The share of Ge replaced by Si at which ZnGeP2 (P-4m2) reaches a target longitudinal speed of sound

Which share of Ge replaced by Si gives ZnGeP2 (P-4m2) a longitudinal speed of sound of 7.14 km/s, within 0.05 km/s? We address this with r2SCAN calculations in the unnamed code. Calculations are available only at 0, 33.3, 66.7 and 100 %.

The first run, at 33.3 %, gives 6.43 km/s. This value is too low. One run does not show the direction, so we try 0 %. It gives 6.15 km/s. The change moved away from the target. The next run is on the opposite side, at 66.7 %. This yields 6.75 km/s. We are moving in the right direction. The step was too small, so we try 100 %. The result is 7.11 km/s. The target, 7.14 km/s, is thus met within the tolerance. In total the search took four runs.

All runs are listed below in the order in which they were made.

| share replaced (%) | longitudinal speed of sound (km/s) |
|---|---|
| 33.3 | 6.43 |
| 0 | 6.15 |
| 66.7 | 6.75 |
| 100 | 7.11 |